Our question is simple to state: what biaxial strain in the (0001) plane brings the volume per atom of NbN (NiAs type) to 11.09 Å³, to within 0.02 Å³? Calculations with PET-OMat-S in UPET 0.3.1 will tell us. Runs are available at -1, -0.5, 0, +0.5 and +1 % and at no other settings.

Our starting point is 0 %, which gives 10.93 Å³. The result is too low, and stretching a crystal usually gives it more volume. Following that, we choose +0.5 % for the next run and obtain 11.01 Å³. A linear estimate from the last two runs points to about +1.00 %. The nearest setting available is +1 %, and there the result is 11.09 Å³. That result is close enough to 11.09 Å³, and we can stop.